Adjustment of biaxial strain in the (010) plane to reach a set minimum direct gap for HfTi3O8 (C222)

The question was at which biaxial strain in the (010) plane the minimum direct gap of HfTi3O8 (C222) would be 1.93 eV, with a tolerance of 0.02 eV. It was answered by runs with PBE in CP2K 2026.2. Structural relaxation had been carried out earlier with a different method, PBEsol. The available settings were limited to 0, +1.5, +3 and +4.5 %, and no runs were made at other values.

The run at 0 % came first and gave 2.29 eV. The value from the first run was too high, and that run had already used a setting at the limit of the range. This left settings on one side only. The run with +1.5 % gave 2.14 eV. The straight line through the two most recent results crossed the target near +3.6 %. At +3 %, the nearest available setting, the result was 2.03 eV. A straight line through the last two runs reached the target at about +4.4 %. The nearest available setting, +4.5 %, gave 1.93 eV. The target was reached at +4.5 %, where the result was 1.93 eV. In total, four runs were made.

All runs were recorded in the table below, in the order in which they were carried out.

```
strain (%),minimum direct gap (eV)
0,2.29
1.5,2.14
3,2.03
4.5,1.93
```